**Locating a chosen maximum zone-centre phonon frequency without LO shift among crystals of space group R-3**

The task is to find, among 8 crystals of space group R-3, one whose maximum zone-centre phonon frequency without LO shift is 588.50 cm⁻¹ within 8.00 cm⁻¹. Candidates are calculated one by one with LDA, using CP2K 2026.2. Values of the mean nearest-neighbour distance, known from earlier calculations, are available for all candidates and are gathered below.

```
candidate  mean nearest-neighbour distance (Å)
Si                                      2.3407
Y2SnPbO6                                2.1284
SnPbBi2O6                               2.1521
CaPbO3                                  2.1432
Y2ScAlO6                                1.9613
La2SnPbO6                               2.1538
Sc2SnPbO6                               2.0677
Ge                                      2.4441
```

Within crystals of space group R-3, earlier results show the maximum zone-centre phonon frequency without LO shift mostly falling as the mean nearest-neighbour distance rises, so that a larger mean nearest-neighbour distance points to a lower maximum zone-centre phonon frequency without LO shift. This guides the selection.

1. A first calculation, for Sc2SnPbO6, yields a maximum zone-centre phonon frequency without LO shift of 679.94 cm⁻¹.
2. Above the target as it is, this result calls for a crystal with a larger mean nearest-neighbour distance. The choice falls on La2SnPbO6, with 2.1538 Å, which gives 594.89 cm⁻¹.

This crystal is the one sought, and the search ends after two runs.